### Screening crystals that contain vanadium for a specified longitudinal speed of sound

One candidate at a time, the longitudinal speed of sound of 13 crystals that contain vanadium is calculated with r2SCAN in VASP 6.6.1 until one comes to 6.17 km/s, within 0.10 km/s. The mean atomic mass of each candidate is already known and is listed below.

| candidate | structure | mean atomic mass (u) |
|---|---|---|
| VNi4Mo | Pmmm | 64 |
| VN | rock salt | 32 |
| V2W | cubic Laves | 95 |
| MgVS2 | C2/m | 35 |
| Zr3VC4 | Pm-3m | 47 |
| V2FeW | Heusler | 85 |
| VAlFe2 | Heusler | 47 |
| MgVSe2 | C2/m | 58 |
| VO | Pm-3m | 33 |
| V2CrFe | Heusler | 52 |
| VGa | P4/mmm | 60 |
| V2Sn | I4/mmm | 74 |
| VMo | Cmmm | 73 |

Earlier results for crystals that contain vanadium show that those with a higher mean atomic mass mostly have a lower longitudinal speed of sound. This guides the choice.

Run 1 is VNi4Mo. Its longitudinal speed of sound is 6.36 km/s. This is too high, so the next candidate has a higher mean atomic mass: VMo, with 73 u. It gives 6.25 km/s. The target value 6.17 km/s is met by this crystal, and the search stops.